The volume per atom of ZrSi2SnO8 (Immm) is to be brought to 9.32 Å³, within 0.04 Å³, by choosing the biaxial strain in the (001) plane. The calculations use VASP with PBEsol. Calculations can be done at -4.5, -3, -1.5 and 0 % and at no other setting.

At 0 %, the first run gives 10.13 Å³. It is known that stretching a crystal usually gives it more volume. With the current value too high, the search continues at -3 %, which yields 9.59 Å³.

A linear estimate from the last two runs puts the target at about -4.5 %. The nearest available setting, -4.5 %, gives 9.33 Å³. This agrees with 9.32 Å³ to within the tolerance, and the search is complete.